This study searches for the thickness of a film with (100) faces that brings the minimum direct gap of Sc3GaN4 (I4/mmm) to 2.5 eV, to within 0.1 eV, using HSE06 calculations in the unnamed code. The calculations start from structures that had previously been relaxed with PBE. Runs can be performed at 4.5, 6.7, 9 and 11.2 Å, and at no settings in between.

The search begins at 6.7 Å, with a result of 2.2 eV. As the result is too low and the direction of change is not yet known, we try 4.5 Å next and obtain 2.5 eV. Since this falls within the tolerance, the search is finished.